Here is the search for a maximum zone-centre phonon frequency without LO shift of 350.26 cm⁻¹, within 7.00 cm⁻¹, among 9 crystals that contain tellurium. Each candidate was calculated in turn with LDA in VASP. The mean atomic mass was already known for every candidate, as listed below.

| candidate | mean atomic mass (u) |
|---|---|
| Cd3Te2Se (P3m1) | 112 |
| ZnCd2Hg3Te6 (Cm) | 138 |
| CdHgTeSe (P3m1) | 130 |
| Hg3Te2Se (P3m1) | 156 |
| Zn3Te2Se (P3m1) | 88 |
| Al2CdTe4 (I-4) | 97 |
| Mg3SiTe (Pmmm) | 46 |
| PdTe (NiAs type) | 117 |
| Mg2TeS (P3m1) | 52 |

Earlier results for crystals that contain tellurium show that those with a higher mean atomic mass mostly have a lower maximum zone-centre phonon frequency without LO shift, so I used that to guide the choice.

First up was Al2CdTe4, with a result of 333.10 cm⁻¹. Since the result was too low, I moved to a crystal with a lower mean atomic mass, Zn3Te2Se (88 u), and got 223.18 cm⁻¹. The result for Zn3Te2Se moved away from the target, against the rule of thumb, so the mean atomic mass is clearly not all that counts. To bring the value up, I chose Mg3SiTe, with a lower mean atomic mass of 46 u, and it gave 511.09 cm⁻¹. Since the result was too high, I moved to a crystal with a higher mean atomic mass, Mg2TeS (52 u), and got 352.89 cm⁻¹. Since this is within the tolerance, this crystal is the answer, found after four runs.